Sought: the thickness of a film with (110) faces that gives InN (zinc blende) a minimum direct gap of 0.78 eV, within 0.04 eV. All runs were made with PBE in CP2K 2026.2. No settings other than 3.6, 5.4, 7.1 and 8.9 Å were considered in the calculations.

A first run is made at 3.6 Å. It gives 1.23 eV. A value that was too high was obtained in the first run, which used one of the two extreme settings. The remaining candidates all lay on one side, and 5.4 Å was taken next. The result was 0.80 eV. This value lies within the tolerance, so the search was concluded after two runs.